We search among 13 crystals that contain yttrium for one with an effective electron mass of 0.262 mₑ within 0.010 mₑ, computing one candidate at a time with PBEsol in VASP. Earlier calculations give the band gap for every candidate, as the following table shows.

| candidate | band gap (eV) |
|---|---|
| LaY2AlO6 (Cmc2_1) | 4.4 |
| YSc2Ga2N5 (Immm) | 0.8 |
| YInO3 (P3m1) | 2.0 |
| Ba4Y2ScSbSe10 (Cm) | 0.9 |
| YScAlN3 (Cm) | 0.4 |
| YSc4AlGaN7 (Cm) | 0.3 |
| Y3Sc2In3N8 (Cm) | 1.1 |
| YAlN2 (P-4m2) | 0.8 |
| YGa2InN4 (P-42m) | 0.9 |
| Y2ScInN4 (P2/m) | 0.7 |
| YBiSbBrO4 (I4/mmm) | 0.8 |
| KYHg2Cl8 (Cm) | 1.9 |
| Y2Sc4GaInN8 (Fmm2) | 0.6 |

Earlier results for crystals that contain yttrium show that those with a larger band gap mostly have a larger effective electron mass. This guides the choice of the next candidate. The search opens with Y3Sc2In3N8. Its effective electron mass is 0.375 mₑ. Since the result is too high, we go to a smaller band gap: YScAlN3, at 0.4 eV, gives 0.224 mₑ. A straight line through the two latest results points to a band gap near 0.6 eV. Of the candidates left, Y2Sc4GaInN8 (0.6 eV) fits best. It gives 0.263 mₑ. This crystal is the one the search looks for, and the search ends after three runs.